# Finding the biaxial strain in the (001) plane at which Zn4HgTeSe4 (Imm2) reaches a target band gap

To locate the biaxial strain in the (001) plane at which Zn4HgTeSe4 (Imm2) attains a band gap of 0.354 eV within 0.005 eV, we performed PBE calculations in VASP 6.6.1 at several settings. Only the settings -2.4, -1.2, 0, +1.2 and +2.4 % are admissible in the runs, which means that the search proceeds over these values alone.

A first calculation at +2.4 % gives a value of 0.394 eV. The extreme setting used in the first run produced a value that was too high, which leaves only one side of the range open. The run with 0 % follows and gives 0.366 eV.

A straight line through the last two runs reaches the target at about -1.0 %. The nearest available setting is -1.2 %, and there the calculation gives 0.343 eV. Between the neighbouring settings -1.2 % and 0 % the result passes the target of 0.354 eV, but neither lies within the tolerance, so no setting is found. The nearest is -1.2 %, which gives 0.343 eV. A linear interpolation between the two results reaches the target at roughly -0.6 %.